### Finding the biaxial strain in the (0001) plane that gives AlAgSeS (R3m) a chosen volume per atom

Problem: find the biaxial strain in the (0001) plane for which the calculated volume per atom of AlAgSeS (R3m) lies within 0.1 Å³ of 23.7 Å³. Method: r2SCAN+D3(BJ), in the unnamed plane-wave code. Only the following settings are available for runs: -3, -1.5, 0, +1.5 and +3 %.

We begin at 0 % and obtain 23.1 Å³. Because stretching a crystal usually gives it more volume, a result that is too low points toward +1.5 %. Running at +1.5 %, we obtain 23.4 Å³. Drawing a straight line through the last two results, we expect the target near +3.0 %. We run at +3 %, the closest setting available, and obtain 23.7 Å³. Since this is within the tolerance, the search is finished after three runs.

The runs discussed so far are summarised below, in the sequence in which they were performed.

| strain (%) | volume per atom (Å³) |
|---|---|
| 0 | 23.1 |
| 1.5 | 23.4 |
| 3 | 23.7 |